## Density of WMoSi4 (P2) as a function of biaxial strain in the (001) plane

Problem: find the biaxial strain in the (001) plane for which the density of WMoSi4 (P2) equals 8.05 g/cm³ within a tolerance of 0.02 g/cm³. Calculations use PBEsol in VASP 6.6.1. Consider only -1, 0, +1 and +2 %, since runs at any other setting are not possible here.

The run at 0 % returns 8.17 g/cm³.

The current result is too high. It is known that stretching a crystal usually lowers its density. The search therefore moves to +2 %, which gives 7.92 g/cm³.

A straight line through the last two runs reaches the target at about +1.0 %. The nearest available setting is +1 %, which gives 8.05 g/cm³.

This meets the target of 8.05 g/cm³ within the tolerance. The search ends after three runs.